We look for the strain along [001] under uniaxial stress at which the mean nearest-neighbour distance of Co3NiSi8 (C2/m) equals 2.2805 Å, allowing a tolerance of 0.0010 Å. The answer comes from calculations with PBEsol in the unnamed plane-wave code. The runs were limited to -3.6, -2.4, -1.2 and 0 %, and any answer has to be chosen from among these settings.

A first calculation at -3.6 % yields 2.2728 Å.

The value so far is too low. Since stretching a crystal usually moves its atoms apart, the next setting to try is -2.4 %, which gives 2.2801 Å. This is within the tolerance, so the search ends here.